Target: a mean nearest-neighbour distance of 1.408 Å, within 0.050 Å. Candidates: 12 crystals of space group Cmc2_1. I calculate them one by one with MACE-MPA-0, in MACE. The mean atomic mass is known in advance for all candidates:

| candidate | mean atomic mass (u) |
|---|---|
| Mg3Se2S | 43.82 |
| Li2SnO3 | 30.10 |
| Li2GeO3 | 22.42 |
| Y3ScO6 | 40.77 |
| Cs2Te3 | 129.72 |
| Ba2PbAs2 | 126.34 |
| AlGa2N3 | 34.74 |
| ZrSiO4 | 30.55 |
| MoSbP | 82.89 |
| B2O3 | 13.92 |
| Al3Sb2P | 59.24 |
| RuMo2N3 | 55.83 |

I rely on a trend seen in earlier results for crystals of space group Cmc2_1: a higher mean atomic mass usually means a larger mean nearest-neighbour distance.

I begin with AlGa2N3 and get a mean nearest-neighbour distance of 1.923 Å.

Too high. Moving to a lower mean atomic mass, the next choice is B2O3 (13.92 u), which yields 1.432 Å.

That matches 1.408 Å, so the search ends here.